Selecting among crystals that contain zinc by band gap

Among 10 crystals that contain zinc, one with a band gap of 0.94 eV, to within 0.10 eV, is sought. Each candidate is calculated in turn with r2SCAN-L in VASP 6.6.1. Before these calculations, all structures had been relaxed with r2SCAN. The mean atomic mass is already known for each candidate:

| candidate | mean atomic mass (u) |
|---|---|
| ZnS (wurtzite) | 48.7 |
| ZnGeO3 (R-3) | 37.2 |
| CaZn3Ga (I4mm) | 61.2 |
| Cu2ZnSnS4 (I-4) | 54.9 |
| ZnSnO3 (R-3) | 46.4 |
| Zn8SO7 (P3m1) | 41.7 |
| Zn4PbSe2S3 (I4mm) | 72.3 |
| ZnO (wurtzite) | 40.7 |
| ZnCu2GeTe4 (I-42m) | 96.9 |
| ZnCu2PbSe4 (I-4) | 89.4 |

Among crystals that contain zinc, a higher mean atomic mass has mostly gone with a smaller band gap in earlier results. The search uses this to pick the next candidate.

ZnCu2PbSe4 comes first and gives a band gap of 0.00 eV. With the value too low, the next candidate is CaZn3Ga, with a lower mean atomic mass (61.2 u). It yields 0.00 eV. Since the value is below the target, Zn8SO7 is chosen for its lower mean atomic mass of 41.7 u. Its result is 0.91 eV. The search ends with this crystal, which meets the target of 0.94 eV after three runs.